Value of pressure giving a required change in volume per atom for KCl (rock salt)

The change in volume per atom of KCl (rock salt) is to reach -9.66 %, within 0.50 %, by choice of the pressure. Runs use MACE-MPA-0 in MACE. Calculations can be run at 1, 2, 3 and 4 GPa only.

A first run at 3 GPa yields -13.18 %. This is too low, and one run does not show which way to go. A second run at 4 GPa gives -16.11 %. Taking the last two runs as a straight line, the target falls at about 1.8 GPa. The closest setting available, 2 GPa, yields -9.61 %. The result is within the tolerance, and the search stops.